Among 9 crystals that contain cadmium, we search for one with an elastic constant C11 of 67 GPa within 7 GPa, calculating each candidate separately with r2SCAN in the unnamed code. Before starting, we collect the formation energy of each candidate from earlier calculations in a table.

```
candidate,structure,formation energy (eV/atom)
Cd5HgSe3S3,P3m1,-0.696
Cd3SeS2,P-3m1,-0.711
Cd4SeS3,P3m1,-0.806
Zn5CdS3O3,P3m1,-1.135
GaCd3C,Pm-3m,0.753
CdHgTeS,P-4m2,-0.418
La2MnCdO6,R-3,-2.780
CdTiO3,R3c,-2.520
ZnCdHgTe3,P3m1,-0.422
```

Since earlier results for crystals that contain cadmium show that a higher formation energy mostly comes with a lower elastic constant C11, the formation energy serves as a guide.

1. For La2MnCdO6, the first candidate, the result is 244 GPa.
2. To bring the value down, ZnCdHgTe3 is calculated (formation energy −0.422 eV/atom, higher): 67 GPa.

That result matches the target of 67 GPa, and the search stops after two runs.